Finding the strain along [110] under uniaxial stress that gives ZnCu2GeSe4 (I-4) a prescribed volume per atom

At what strain along [110] under uniaxial stress does the volume per atom of ZnCu2GeSe4 (I-4) come to 21.322 Å³? A result within 0.010 Å³ is accepted, and each run is made with PBEsol in GPAW 26.7.0. The settings at which a calculation may be performed are restricted to -3, -2, -1 and 0 %.

The search is begun at 0 %, where 21.493 Å³ is found.

It is known that stretching a crystal usually gives it more volume. With the current value too high, the setting is therefore moved to -2 %, and 21.325 Å³ is obtained. Since this lies within the tolerance, no further run is needed.